**NiCu5 (C2/m): finding the biaxial strain in the (001) plane that gives a target strain normal to the plane**

This study searches for the biaxial strain in the (001) plane that brings the strain normal to the plane of NiCu5 (C2/m) to 0.775 %, to within 0.200 %, using LDA calculations in CP2K. Runs can be performed at -2, -1, +1 and +2 %, and at no settings in between.

We start at +1 %, where the calculation yields -0.744 %. At this point the result is too low. It is known that a crystal that is stretched in a plane usually gets thinner across it. This points the search toward -1 %, where the value is 0.759 %. That value is close enough to the target of 0.775 %, and no further runs are needed.